**Picking a crystal by its transverse speed of sound from crystals of space group Pmm2 that contain carbon**

Which of 8 crystals of space group Pmm2 that contain carbon has a transverse speed of sound of 3.0 km/s, within 0.1 km/s? I calculate the transverse speed of sound with PBEsol in the unnamed code, one candidate at a time. The table below lists the mean nearest-neighbour distance of each candidate, taken from earlier calculations.

```
candidate	mean nearest-neighbour distance (Å)
TiWC2	2.164
Si7C	2.131
TaWCN	2.200
TiWSiC	2.276
WMoSiC	2.273
Ta2SiC	2.342
TiTaCN	2.189
NbWSiC	2.299
```

For crystals of space group Pmm2 that contain carbon, a larger mean nearest-neighbour distance has mostly gone with a lower transverse speed of sound in earlier results, and this guides my choice.

The first candidate is WMoSiC, and its transverse speed of sound comes out as 3.3 km/s.

This is too high, so I take a crystal with a larger mean nearest-neighbour distance next: NbWSiC, whose mean nearest-neighbour distance is 2.299 Å. It gives 3.1 km/s.

This is the crystal I was looking for, so the search ends after two runs.